Screening crystals of space group P3m1 for a target effective electron mass

PBEsol calculations in VASP, one candidate at a time, are used to find which of 14 crystals of space group P3m1 reaches an effective electron mass of 0.284 mₑ within 0.040 mₑ. The underlying crystal structures were obtained by relaxation with PBE. Earlier calculations give the minimum direct gap of each candidate:

| candidate | minimum direct gap (eV) |
|---|---|
| AlGa2As2P | 0.717 |
| ZnPbSeS | 0.935 |
| LaYSc2O6 | 3.600 |
| YScInN3 | 1.985 |
| LaSc2BiO6 | 1.937 |
| CdZnS2 | 1.184 |
| MgPbSeS | 1.127 |
| Al3InB2N6 | 0.981 |
| LaSc2AlO6 | 3.103 |
| GaInB2N4 | 0.877 |
| MgZnCdTe3 | 0.885 |
| MgZn5Sn2Te8 | 0.965 |
| Si4GeC5 | 2.769 |
| CdPbSeS | 1.155 |

Guided by earlier results, in which crystals of space group P3m1 with a larger minimum direct gap mostly show a larger effective electron mass, the search proceeds accordingly. The calculation begins with ZnPbSeS and yields 0.747 mₑ. The value is too high. GaInB2N4, with a smaller minimum direct gap (0.877 eV), gives 0.309 mₑ. The search stops here: this is the crystal sought.